We look for the biaxial strain in the (001) plane at which TiWO4 (Cmmm) has an in-plane stress of -5.120 GPa, within 0.900 GPa. All runs use PBE in the unnamed code. Calculations can be run at -2.4, -1.2, +1.2 and +2.4 % and at no other settings.

Starting at +1.2 % gives 4.747 GPa.
It is known that more stretching needs more tensile stress. With the value too high, the next setting is -2.4 %, and it gives -9.738 GPa.
A linear estimate from the last two runs puts the target near -1.3 %. We run at -1.2 %, the closest available setting, and get -4.885 GPa.
The target, -5.120 GPa, is met within tolerance. Search complete.

The table lists every run above in the order it was made.

<table>
<tr><th>strain (%)</th><th>in-plane stress (GPa)</th></tr>
<tr><td>1.2</td><td>4.747</td></tr>
<tr><td>-2.4</td><td>-9.738</td></tr>
<tr><td>-1.2</td><td>-4.885</td></tr>
</table>